Tuning the maximum zone-centre phonon frequency without LO shift of AlGaPN (R3m) through the pressure

Which pressure brings the maximum zone-centre phonon frequency without LO shift of AlGaPN (R3m) to 579.99 cm⁻¹, give or take 2.00 cm⁻¹? Runs with r2SCAN in the unnamed code settle it. The available runs cover 0, 2.5, 5 and 10 GPa and nothing in between.

The first run, at 0 GPa, gives 559.64 cm⁻¹. The search began at one boundary of the settings, where the value proved too low. Moving to the only side left, it tries 2.5 GPa and finds 570.47 cm⁻¹.

Treating the change between the last two runs as linear, we expect the target near 4.7 GPa. The run at 5 GPa, the nearest available, gives 580.63 cm⁻¹. The value meets the target of 579.99 cm⁻¹ within the tolerance. The search is complete after three runs.